We determine the biaxial strain in the (010) plane at which the density of ZnCdSn4O10 (Amm2) reaches 6.073 g/cm³ within 0.010 g/cm³, using MACE-MPA-0 calculations in MACE. Calculations are available only at the following settings: -2, -1, 0, +1 and +2 %.

Starting at -1 %, the calculation returns 6.044 g/cm³. The current value is too low. Since stretching a crystal usually lowers its density, the next run uses -2 % and gives 6.107 g/cm³. The search terminates with no qualifying setting. Between the neighbouring settings -2 % and -1 % the result crosses the target of 6.073 g/cm³, but both values miss it by more than the tolerance. -1 % comes closest with 6.044 g/cm³, and linear interpolation locates the target at roughly -1.5 %.